The aim is to identify, among 15 films that contain sulfur, one whose electron affinity equals 3.1 eV within 0.1 eV. Each candidate is calculated separately in SIESTA 5.4.2 using PBEsol. The crystal structures had been relaxed with PBE before these calculations were performed.

Earlier calculations provide the band gap for every candidate, as given in the following table.

```
candidate         crystal structure                     film  band gap (eV)
Zn2Cd3Se3S2(010)                 Cm                    4.2 Å           2.42
In2TeS(100)                  Pmn2_1                    4.3 Å           1.12
AlCuS2(110)                   I-42d                    3.8 Å           2.86
Zn4CdTeS4(010)                  R3m                    6.0 Å           2.07
LaAgSO(100)                  P4/nmm                    4.1 Å           1.58
Ge4Se5S3(100)                    C2                   15.3 Å           1.35
Ge2TeS(010)                      Cm                    6.0 Å           0.84
Sn2PbS3(10-10)                P-3m1                    3.6 Å           0.46
Ba3ZnP2S(110)                P4/mmm                    9.9 Å           0.64
Ag2GeS3(010)                 Cmc2_1                    3.5 Å           1.67
MgBe2Pb2S5(100)                C2/m                   12.9 Å           0.79
HfTiS4(010)                      Pc                   11.9 Å           0.42
BaSrS2(001)                       –  12 Å, Ba at the surface           2.18
RbLuSO(11-20)                   R3m                    7.4 Å           2.47
CdS(11-20)                 wurtzite                    6.3 Å           2.16
```

Among films that contain sulfur, earlier results indicate that a larger band gap mostly goes with a smaller electron affinity. The choice of candidates follows this trend. Calculated first, In2TeS(100) gives an electron affinity of 4.3 eV. With the value too high, CdS(11-20) is chosen next for its larger band gap of 2.16 eV. The calculation returns 4.0 eV. Too high, so AlCuS2(110) is tried next, with a larger band gap of 2.86 eV. Its result is 3.1 eV. The result is within the tolerance, and the search ends with this crystal.